We look for a crystal among 13 crystals that contain tellurium with a minimum direct gap of 1.376 eV, to within 0.050 eV. Each candidate is calculated separately, using HSE06+D3 in VASP 6.6.1. Earlier calculations give the mean nearest-neighbour distance of each candidate, listed in the table below.

```
candidate         mean nearest-neighbour distance (Å)
Sb2Te3 (R-3m)                                    3.01
In2TeSe (P3m1)                                   2.74
Al2Bi2Te3S3 (Pm)                                 2.61
Sb2Te2Se (P-1)                                   2.91
In2Bi2Te3S3 (Pm)                                 2.73
SiSbTe3 (R-3)                                    2.58
Bi2Te3 (R3m)                                     3.08
ScSiTe3 (P-31m)                                  2.55
TeH5C9ClO (P-1)                                  1.28
SiTe2 (P2_1/c)                                   2.51
Te6H2C7 (P-1)                                    1.57
Bi2Te2S (R-3m)                                   3.00
GaTe (R-3m)                                      2.55
```

In earlier results for crystals that contain tellurium, the minimum direct gap has mostly been smaller where the mean nearest-neighbour distance is larger, so the mean nearest-neighbour distance serves as a guide for picking candidates. Our first calculation, for Sb2Te3, gives a minimum direct gap of 0.373 eV. Too low, so we choose a smaller mean nearest-neighbour distance. The next candidate is Te6H2C7 (1.57 Å), which gives 1.220 eV. Fitting a straight line to the last two results places the target at a mean nearest-neighbour distance of about 1.30 Å. TeH5C9ClO, at 1.28 Å, is the closest of those left, and its result is 1.575 eV. For a target of 1.376 eV, the results so far and the search rule place the required mean nearest-neighbour distance between 1.28 Å and 1.57 Å. None of the candidates not yet tried has a mean nearest-neighbour distance in that window, so the search ends without a match after three runs. The best result was 1.220 eV, found for Te6H2C7.